# A search among point defects in crystals that contain carbon for a prescribed change in volume per atom

Among 16 point defects in crystals that contain carbon, we seek one with a change in volume per atom of 1.08 % to within 0.20 %, calculating the change in volume per atom with SevenNet-l3i5 in SevenNet for one candidate at a time.

The distance to the site's neighbours of each candidate, known from earlier calculations, is listed below.

| candidate | crystal structure | defect | mean distance to neighbours (Å) |
|---|---|---|---|
| Nb2CN | Amm2 | P-doped, cell of 24 atoms | 2.45 |
| Y2CO | R-3m | Cl-doped, cell of 28 atoms | 2.70 |
| Mo2C | P-31m | B-doped, cell of 27 atoms | 2.15 |
| TaNbC2 | P-3m1 | B-doped, cell of 32 atoms | 2.21 |
| Ti4NbAl2C3 | R3m | P-doped, cell of 40 atoms | 2.35 |
| Si4GeC5 | R3m | B-doped, cell of 40 atoms | 1.82 |
| LaCO | C2/m | B-doped, cell of 24 atoms | 1.38 |
| Ti3CN2 | P-3m1 | S-doped, cell of 24 atoms | 2.30 |
| Si6Ge5C | P3m1 | Al-doped, cell of 36 atoms | 2.47 |
| Ta2NbC3 | P-3m1 | P-doped, cell of 24 atoms | 2.44 |
| HfNb2CN2 | P-3m1 | B-doped, cell of 24 atoms | 2.26 |
| Hf2TaNbC4 | C2/m | 12.5% Y | 2.39 |
| Al2CO | P-6m2 | Sn-doped, cell of 32 atoms | 2.27 |
| Hf3Ta3BC5 | Cm | N-doped, cell of 36 atoms | 2.29 |
| NaC | I4_1/acd | 6.25% Sr | 2.75 |
| TaSi5C6 | P3m1 | Al-doped, cell of 48 atoms | 2.00 |

For point defects in crystals that contain carbon, earlier data suggest that the change in volume per atom is mostly larger where the distance to the site's neighbours is larger, which is used to direct the search.

For the first candidate, P-doped Nb2CN, the calculated change in volume per atom is 3.92 %.

The result is above the target, so Al-doped TaSi5C6, with a smaller distance to the site's neighbours of 2.00 Å, is calculated next and gives 0.74 %.

From a linear estimate through the last two points, the target should lie at a distance to the site's neighbours of approximately 2.05 Å. We therefore calculate B-doped Mo2C (2.15 Å), the nearest remaining candidate, obtaining 0.38 %.

The calculation for B-doped Mo2C runs against the rule of thumb, moving away from the target, so the distance to the site's neighbours cannot be the only guide. We continue with the remaining candidates. Since the result lies below the target, the next candidate should have a larger distance to the site's neighbours. The choice is B-doped HfNb2CN2 (2.26 Å), giving 1.06 %.

Agreement with 1.08 % is achieved within the tolerance, identifying this crystal as the one sought.